For HfMo5CN5 (P3m1), we seek the biaxial strain in the (11-20) plane that yields a mean nearest-neighbour distance of 2.17 Å to within 0.01 Å, by means of PBEsol calculations in the unnamed plane-wave code. Runs are available exclusively at -4.5, -3, -1.5 and 0 %, and no intermediate settings were examined.

The first calculation, at -4.5 %, gives 2.12 Å.

The result to date is too low. It is established that stretching a crystal usually moves its atoms apart, so the search continues with -3 %, for which a value of 2.13 Å is obtained.

Moving further in the same direction, to -1.5 %, is required, as the last step did not go far enough. The result is 2.15 Å.

A linear estimate from the two latest runs gives approximately 0.0 %. Running at the nearest available setting, 0 %, yields 2.17 Å.

Agreement with 2.17 Å is thus achieved within the tolerance, concluding the search after four runs.

For reference, the complete set of runs is given below in order of execution.

| strain (%) | mean nearest-neighbour distance (Å) |
|---|---|
| -4.5 | 2.12 |
| -3 | 2.13 |
| -1.5 | 2.15 |
| 0 | 2.17 |